# Finding the strain along [010] under uniaxial stress that gives Mo4Se7S (Cm) the wanted transverse strain

To find the strain along [010] under uniaxial stress that brings the transverse strain of Mo4Se7S (Cm) to 0.16 %, within a tolerance of 0.03 %, a sequence of PBE+D3(BJ) calculations was run with VASP. Because runs can be performed only at -1.6, -0.8, +0.8 and +1.6 %, the discussion that follows is confined to these settings.

A calculation at +0.8 % provides the starting value of -0.15 %.

The result so far was too low, and since a crystal that is stretched in one direction usually shrinks across it, the next run used -1.6 %, which gave 0.29 %.

On a linear estimate the target lies at about -0.89 %, and at -0.8 %, the nearest setting available, one obtains 0.15 %.

Since this meets the target of 0.16 % within the tolerance, the search ended here, having required three runs in all.